**Determination of the strain along [0001] under uniaxial stress at which MnCo (WC type) attains a specified density of states near the Fermi level**

Calculations with r2SCAN, carried out in GPAW, were used to determine the strain along [0001] under uniaxial stress at which the density of states near the Fermi level of MnCo (WC type) equals 1.261 states/eV per atom within 0.007 states/eV per atom. The search is restricted to the computed settings, namely -3, -1.5, 0, +1.5 and +3 %.

The first run, at -3 %, gives 1.195 states/eV per atom. A value that is too low at the outermost setting leaves only one direction open. This was the outcome of the first run, and the search continued with -1.5 %, which gave 1.229 states/eV per atom. From the last two points, a linear estimate puts the target at roughly -0.1 %. The nearest setting is 0 %, where the result is 1.265 states/eV per atom. This is within the tolerance, and the search ends here.